# Tuning the lattice parameter a of ZrCoBi (half-Heusler) by share of Co replaced by Fe

For ZrCoBi (half-Heusler), the share of Co replaced by Fe is varied until the lattice parameter a comes within 0.001 Å of 6.147 Å, with each setting calculated in VASP at the PBEsol level. Runs are restricted to the settings 0, 6.25, 12.5 and 25 %.

Starting at 0 %, the first result is 6.140 Å.
With the first run made at a limit of the range and its value too low, settings on only one side are left for consideration. 12.5 % is selected next. The result is 6.147 Å.
With this result inside the tolerance, the search is complete after two runs.